Selection of a crystal with a target minimum direct gap from crystals of space group I4_1/amd

This section describes a search among 10 crystals of space group I4_1/amd for a minimum direct gap of 2.2 eV, with a tolerance of 0.2 eV. Calculations are performed with GLLB-SC in GPAW, one candidate at a time. The crystal structures used here had been relaxed beforehand with PBE. For all candidates, the mean atomic mass is available in advance, as listed below.

```
candidate  mean atomic mass (u)
TiO2                       26.6
ZrTiO4                     33.8
LiInO2                     38.4
HfS2                       80.9
YGaN2                      46.7
ZrSnO4                     45.7
MgZnF4                     27.6
YAlN2                      36.0
HfSiO4                     45.1
YInN2                      57.9
```

Candidates are selected using a trend found in earlier results for crystals of space group I4_1/amd: those with a higher mean atomic mass mostly have a smaller minimum direct gap. As the first candidate, ZrTiO4 is calculated, and its minimum direct gap comes out as 6.0 eV. This result is above the target, so a crystal with a higher mean atomic mass is taken next: YGaN2, whose mean atomic mass is 46.7 u. It gives 3.4 eV. A linear estimate from the last two results places the target near a mean atomic mass of 52.7 u. The closest remaining candidate is YInN2, at 57.9 u, which yields 2.3 eV. With this result inside the tolerance, the crystal is identified as the one sought, after three runs.